I am searching for the strain along [100] under uniaxial stress that brings the volume per atom of Ta2W (Fmmm) to 16.980 Å³, within 0.005 Å³. Each run is a PBEsol calculation in VASP. The settings open to me are -0.75, 0, +0.75 and +1.5 %, and nothing else.

Run 1 at 0 %: 16.902 Å³. The current value is too low, and stretching a crystal usually gives it more volume. That points me to +1.5 %, which came out at 16.978 Å³. Good enough: the result is within tolerance, and I made two runs in total.